We want to find the share of Cd replaced by Hg at which Zn2Cd3Te5 (Imm2) has a formation energy of −0.388 eV/atom, within 0.009 eV/atom. The runs are done with PBE in VASP. Keep in mind that calculations are available only at 0, 33.3, 66.7 and 100 %, so the answer has to be one of these settings.

Starting at 100 %, we find −0.272 eV/atom.
Result of the first run, at an extreme setting: too high. Settings on one side are therefore excluded, and 33.3 % is run next. It gives −0.391 eV/atom.
This is within the tolerance, so the search stops here.
The exact target of −0.388 eV/atom would lie at about 35.0 %, according to an interpolation between the runs.